We search 12 crystals that contain nitrogen for a volume per atom of 11.7 Å³ within 0.1 Å³. The volume per atom of each candidate is calculated separately with BLYP+D3(BJ) in VASP 6.6.1. For all candidates, the mean atomic mass is known in advance, as listed below.

```
candidate	mean atomic mass (u)
BN (Fmm2)	12.41
GaN (zinc blende)	41.87
Si3N4 (P-43m)	20.04
Mn3SnN (Pm-3m)	59.51
ZrTiN2 (P4/mmm)	41.78
TiNF (Pmmn)	26.96
BN (P6_3/mmc)	12.41
HfN (zinc blende)	96.25
TaN (P-62m)	97.48
TaN (WC type)	97.48
HfN (NiAs type)	96.25
LiNO3 (R-3c)	13.79
```

Among crystals that contain nitrogen, a higher mean atomic mass mostly goes with a larger volume per atom. This is known from earlier results. We use it to choose the next candidate.

1. For TiNF, the first candidate, the volume per atom is 11.1 Å³.
2. The result is below the target. A higher mean atomic mass is chosen next: GaN, with 41.87 u, which gives 11.7 Å³.

This crystal is the one that was sought. Its value matches the target of 11.7 Å³ within the tolerance.